Picking one of the crystals of space group P6_3/mmc by its minimum optical phonon frequency

Goal: a minimum optical phonon frequency of 525.9 cm⁻¹, within 4.0 cm⁻¹, among 11 crystals of space group P6_3/mmc. Method: PBEsol in the unnamed code, applied to one candidate after another. For each candidate, earlier calculations provide the bulk modulus. These values are collected below.

```
candidate  bulk modulus (GPa)
Hf2AsP                 146.83
Nb2Al3Ni               167.81
Zn3Pt2                 124.74
Nb2AlC                 186.93
ScTlS2                  57.12
Zr2RuB                 161.47
C                      450.45
MnPtGe                 151.57
ZrHfN2                 270.50
TiAlMo2C2              234.10
SrCuN                   96.67
```

Among crystals of space group P6_3/mmc, a higher bulk modulus mostly goes with a higher minimum optical phonon frequency. Earlier results show this. It guides which candidate to try next.

The search begins with SrCuN, which gives 102.5 cm⁻¹.

Too low. The next choice is C, whose bulk modulus is higher, at 450.45 GPa. Its result is 523.1 cm⁻¹.

The target was 525.9 cm⁻¹. This crystal meets it, so the search stops here.